**How the density of C (diamond) depends on biaxial strain in the (001) plane: status of the search**

The question for C (diamond) is at which biaxial strain in the (001) plane its density reaches 3.457 g/cm³, within 0.010 g/cm³. I am answering it with PBEsol calculations in the unnamed plane-wave code. I have set up calculations at -1.5, 0, +1.5 and +3 % only. Settings between these values are not possible.

My first calculation was at 0 %. The result is 3.555 g/cm³. The value so far was too high. Since stretching a crystal usually lowers its density, I moved to +3 %, on the side this points to, and obtained 3.377 g/cm³. Fitting a line to the last two runs puts the target at about +1.7 %, so I went to +1.5 % as the nearest setting. It gives 3.464 g/cm³. That is close enough to the target of 3.457 g/cm³, and the search ends here.

Below is the full list of my runs up to this point, given in the order I ran them.

```
strain (%)  density (g/cm³)
0                     3.555
3                     3.377
1.5                   3.464
```